## Matching a wanted maximum atomic spin moment within crystals of three elements

This section looks for a maximum atomic spin moment of 1.97 μB, within 0.20 μB, among 14 crystals of three elements. We compute the maximum atomic spin moment of each candidate separately, with PBE+U in VASP.

The following table lists the volume per atom of the candidates. All values come from earlier calculations.

| candidate | volume per atom (Å³) |
|---|---|
| Cr2Pb3O7 (Cmc2_1) | 14.4 |
| V2Cu5O6 (P1) | 11.0 |
| MnFeF5 (C2/c) | 13.7 |
| Rb2Mn6O13 (C2/m) | 12.8 |
| GdFe4P12 (Im-3) | 13.9 |
| Gd6Rh4Te15 (C2/m) | 28.4 |
| Cr2CuF7 (C2/c) | 14.1 |
| Zr2NiO5 (Cmcm) | 13.7 |
| Li2Fe2O3 (P4_32_12) | 11.1 |
| SrEu4O5 (I4/m) | 17.4 |
| Rb2Mn3O7 (P-42_1m) | 18.6 |
| EuRe4B4 (P4_2/n) | 13.2 |
| EuGeS3 (P-1) | 26.5 |
| CrSeO5 (P4/n) | 11.6 |

The choice follows a trend seen in earlier results for crystals of three elements. Those with a larger volume per atom mostly have a larger maximum atomic spin moment. We start with Li2Fe2O3. The calculated maximum atomic spin moment is 3.66 μB. Too high. The next candidate should have a smaller volume per atom. V2Cu5O6, at 11.0 Å³, gives 1.88 μB. This meets the target of 1.97 μB, so the search ends here.